I looked for a crystal with a minimum direct gap of 3.71 eV, within 0.10 eV, among 11 crystals that contain nitrogen, working through them one at a time with LAK in VASP 6.6.1.

Earlier calculations give the volume per atom for every candidate, and I have collected these in the following table.

| candidate | structure | volume per atom (Å³) |
|---|---|---|
| ScAl2Ga3N6 | P31m | 11.75 |
| GaIn3N4 | P-4m2 | 15.01 |
| MgGeN2 | R-3m | 9.51 |
| Ca3BiN | Pm-3m | 23.97 |
| YScInN3 | P3m1 | 13.23 |
| CaBe2N2 | I4/mcm | 10.62 |
| ScIn3N4 | P3m1 | 15.83 |
| AlN | zinc blende | 10.51 |
| ScInBN3 | P3m1 | 10.08 |
| Sc4InN5 | I4/m | 11.96 |
| Sc6AsN5 | P31m | 16.37 |

The choice was guided by earlier results for crystals that contain nitrogen, where those with a larger volume per atom mostly have a smaller minimum direct gap.

My first choice was ScInBN3, and its minimum direct gap turned out to be 2.14 eV. To bring the value up, the next candidate needed a smaller volume per atom, so I took MgGeN2 (9.51 Å³), which gave 3.74 eV. This time the result was 3.74 eV for MgGeN2, close enough to 3.71 eV, and two runs had been enough.